### Matching a target volume per atom within a set of crystals of space group R32 that contain oxygen

Which of 11 crystals of space group R32 that contain oxygen has a volume per atom of 11.79 Å³, within 0.10 Å³? We calculate the volume per atom with PBE in VASP, one candidate at a time. Before starting, here is the mean atomic mass of every candidate:

```
candidate,mean atomic mass (u)
KBe2BH2O3,13.11
LaNi2BO6,36.31
CaRu2SnO6,45.69
BaHfAl2O6,46.58
CdSiO3,37.70
LaAl2BiO6,49.78
CrFeO3,31.17
ZrTi2PbO6,49.02
ScGa3B4O12,24.47
FeNiO3,32.51
RbZn2BCl2O3,38.44
```

For crystals of space group R32 that contain oxygen, a higher mean atomic mass mostly goes with a larger volume per atom, according to earlier results. This helps us decide which candidate to try.

The first candidate is LaNi2BO6, and its volume per atom comes out as 10.35 Å³. Too low. Next is CdSiO3, whose mean atomic mass is higher, at 37.70 u. Its result is 10.57 Å³. That is too low, so the next candidate should have a higher mean atomic mass: CaRu2SnO6, with 45.69 u. It gives 11.82 Å³. That meets the target of 11.79 Å³ within the tolerance, so this is the crystal we wanted.